Our task is to find the biaxial strain in the (100) plane at which Cu2SnS3 (Cc) has a mean nearest-neighbour distance of 2.3101 Å, within 0.0020 Å. Calculations with PBEsol, run in VASP, will answer it. We can carry out runs at -1.6, -0.8, 0, +0.8 and +1.6 % and at no other settings.

Our first calculation is made at 0 %. It gives 2.2948 Å. So far the value is too low. Physics gives a clear hint here: stretching a crystal usually moves its atoms apart. Following that hint, we move to +1.6 % and obtain 2.3101 Å. The search is finished, since this value is close enough to 2.3101 Å. It took two runs.